For GdGa3O6 (R3), we search for the strain along [0001] under uniaxial stress that gives a volume per atom of 10.91 Å³ within 0.01 Å³, using PBEsol in VASP 6.6.1. For this question, the data set offers runs at -2.4, -1.2, 0, +1.2 and +2.4 % and nowhere else.

The first run, at +1.2 %, gives 10.83 Å³.
The current value is too low, and stretching a crystal usually gives it more volume. The search therefore continues with +2.4 %, where it finds 10.91 Å³.
With this result inside the tolerance, the search is complete.